Screening crystals that contain cadmium by effective electron mass

Which of 16 crystals that contain cadmium has an effective electron mass of 0.712 mₑ, within 0.020 mₑ? I worked through them one at a time with PBE calculations in VASP.

From earlier calculations I already had the minimum direct gap of each candidate:

| candidate | minimum direct gap (eV) |
|---|---|
| SrLi8CdB4O12 (P2/m) | 3.6 |
| Mg3Cd3P4 (P-42m) | 0.3 |
| Cd3Se2S (Cmc2_1) | 0.6 |
| MgCd2Te2S (Imm2) | 0.9 |
| Zn4CdS5 (I-4m2) | 1.7 |
| Cd5Te2S3 (I-4m2) | 0.4 |
| Zn2CdSe3 (P3m1) | 0.7 |
| ZnCd6Te6Se (Cm) | 0.5 |
| Zn4Cd4Te7S (Cm) | 0.5 |
| MgZn3Cd2O6 (C2) | 0.6 |
| Cd7HgSe2S6 (Cm) | 0.6 |
| Li2ZnCdP2 (R3m) | 0.9 |
| Cd7Te4Se2S (Cm) | 0.4 |
| CdSn5O6 (Cm) | 1.3 |
| BeCd2HgTe4 (Pm) | 0.6 |
| In2CdS4 (spinel) | 1.1 |

Among crystals that contain cadmium, a larger minimum direct gap has mostly gone with a larger effective electron mass in earlier results. I relied on that when picking candidates. For Cd7Te4Se2S, my first candidate, the effective electron mass is 0.053 mₑ. That is too low. The next candidate has a larger minimum direct gap. It is SrLi8CdB4O12, at 3.6 eV, and it gives 0.723 mₑ. So this is the crystal I was looking for.